**Selection of a crystal with a target longitudinal speed of sound from crystals of three elements**

Calculations with PET-OMat-S in UPET were performed for one candidate at a time, in order to identify among 10 crystals of three elements one whose longitudinal speed of sound is 7.57 km/s, within 0.10 km/s. Known values of mean atomic mass for the candidates are given in the table.

```
candidate  structure  mean atomic mass (u)
CoNi2Cu        I-4m2                 59.97
Fe3CoB4           Pm                 33.71
Zr5CrN6         Pmmm                 49.35
Sc5As4Se        I4/m                 60.34
Al2CoNi         P2/m                 42.90
Ge2SnN4           Pm                 45.71
LaTiGa4       P6/mmm                 77.61
Mn2Fe3Co3       R-3m                 56.78
Pb4Se5S3          Cm                109.99
FeCoPt          I4mm                103.29
```

Among crystals of three elements, a higher mean atomic mass has been found in earlier results to go mostly with a lower longitudinal speed of sound, and the choice of candidates was guided accordingly.

The first candidate is FeCoPt, whose longitudinal speed of sound was calculated as 4.22 km/s.

A crystal with a lower mean atomic mass was needed after this low value, and Zr5CrN6, at 49.35 u, was calculated, giving 7.51 km/s.

The result matches the target of 7.57 km/s, and the search among the crystals was ended.